# Which of the crystals of the ReO3 type meets a target minimum direct gap

Here the question is which of 9 crystals of the ReO3 type reaches a minimum direct gap of 1.272 eV, within 0.200 eV. We answer it by calculating one candidate after another with PBE in VASP 6.6.1. The table below collects the volume per atom of every candidate, taken from earlier calculations.

| candidate | volume per atom (Å³) |
|---|---|
| LuF3 | 19.181 |
| YF3 | 20.947 |
| AlF3 | 12.056 |
| BiCl3 | 40.046 |
| LaF3 | 25.696 |
| ScF3 | 16.853 |
| InF3 | 18.430 |
| AlCl3 | 25.741 |
| SbF3 | 21.565 |

Earlier results for crystals of the ReO3 type show that those with a larger volume per atom mostly have a smaller minimum direct gap, and this guides the choice of the next candidate.

1. For the first candidate, AlF3, the calculation gives 8.236 eV.
2. Since the value is too high, the search moves to AlCl3, whose volume per atom is larger at 25.741 Å³. Its result is 1.398 eV.

This meets the target of 1.272 eV, so this crystal is the one sought.